### Finding the biaxial strain in the (001) plane for a target minimum direct gap in Si2N2O (Cmc2_1)

At which biaxial strain in the (001) plane does the minimum direct gap of Si2N2O (Cmc2_1) come to 6.68 eV, within 0.03 eV? This is answered with calculations in GPAW, using HSE06@PBE. The crystal structures had been relaxed beforehand with a different method, PBEsol. The only settings that can be computed are -3, -2, -1 and 0 %.

A first calculation at 0 % yields 6.50 eV.

The first run was made at a setting at one end of the range, and its value was too low, so only settings on one side remain. The next run therefore uses −1 %, which gives 6.67 eV. The result falls inside the tolerance. The search is complete.